Calculations with PBEsol in VASP were used to find at which biaxial strain in the (100) plane the mean nearest-neighbour distance of GaCdPd10As2 (Pmmm) came to 2.5507 Å, within 0.0006 Å. Only -1, -0.5, 0, +0.5 and +1 % were available as settings for the runs.

The search began at +0.5 %, which gave 2.5525 Å. The last value was too high. The next setting, −0.5 %, was taken from the side indicated by the fact that stretching a crystal usually moves its atoms apart, and the run gave 2.5467 Å.

A linear estimate from the last two runs put the target at about +0.19 %, so the next run was at 0 %, the closest setting available. It gave 2.5507 Å. Since this lay within the tolerance, the search was complete.